In this exercise, the substitution energy of 14 indium-doped crystals is calculated one at a time with PBEsol in the unnamed plane-wave code until one comes within 0.08 eV of 1.46 eV.

The table below lists the distance to the site's neighbours of every candidate, taken from earlier calculations.

| candidate | crystal structure | defect | mean distance to neighbours (Å) |
|---|---|---|---|
| Al | hcp | In-doped, cell of 48 atoms | 2.92 |
| ZnH4SeN2 | P2_1 | In-doped, cell of 32 atoms | 2.36 |
| LaSi2 | I4_1/amd | In-doped, cell of 30 atoms | 2.55 |
| SiS2 | I-42d | In-doped, cell of 48 atoms | 2.45 |
| AlCu | C2/m | In-doped, cell of 30 atoms | 2.76 |
| Pb5TeSeS3 | R3m | In-doped, cell of 40 atoms | 2.75 |
| LiHg3 | P6_3/mmc | In-doped, +1.2% biaxial strain in the (0001) plane, cell of 24 atoms | 3.15 |
| TaW2C | R-3m | In-doped, cell of 28 atoms | 2.97 |
| Ge3N4 | P31c | In-doped, cell of 28 atoms | 2.06 |
| ZnCu2GeTe4 | I-4 | In-doped, cell of 32 atoms | 2.79 |
| GaAlP2 | I-42d | In-doped, cell of 32 atoms | 2.50 |
| Si5Ge6Sn | P3m1 | In-doped, cell of 48 atoms | 2.56 |
| Pt7Ir | Cmmm | In-doped, cell of 32 atoms | 2.79 |
| Zn7TeSe2S4 | R3m | In-doped, cell of 42 atoms | 2.67 |

In earlier results for indium-doped crystals, crystals with a larger distance to the site's neighbours mostly show a lower substitution energy. That is the rule used here to select candidates.

We start with In-doped Pt7Ir. Its substitution energy comes out as -1.55 eV. The result is too low, so the search moves to a smaller distance to the site's neighbours. For In-doped Ge3N4, with 2.06 Å, the value is 2.99 eV. Next, a linear estimate from the last two results gives a distance to the site's neighbours of about 2.31 Å, so In-doped ZnH4SeN2 (2.36 Å) is calculated. It gives 1.51 eV. The search among the candidates therefore ends with this crystal, whose result lies within the tolerance.